## Locating the share of S replaced by Te that yields the required lattice parameter c in ZnS (wurtzite)

To find the share of S replaced by Te giving ZnS (wurtzite) a lattice parameter c of 6.4960 Å (tolerance 0.0100 Å), a series of HSE06 calculations was carried out in the unnamed code. Results can only be obtained for 0, 5.56, 12.5 and 25 %.

The search begins at 5.56 %, which gives 6.3256 Å.

This lies below the target. To establish the direction, a second run is carried out at 25 %, which gives 6.5004 Å.

That is close enough to the target of 6.4960 Å, and the search stops after two runs.